# TaNbTe2SeS (P3m1): solving for the pressure at a wanted lattice parameter c

Target: lattice parameter c of TaNbTe2SeS (P3m1) equal to 24.94 Å within 0.08 Å, varying pressure. Method rev-vdW-DF2, code VASP 6.6.1. There are no runs outside 0, 2, 4 and 8 GPa, so intermediate settings cannot be checked.

At 0 GPa the result is 26.59 Å. The value so far is too high. Since pressure usually shortens the lattice parameters, the next setting to try is 4 GPa, which gives 25.50 Å.

Not far enough yet, so further along at 8 GPa. Result: 24.98 Å. That is close enough to 24.94 Å to be within the tolerance, so no further runs are needed.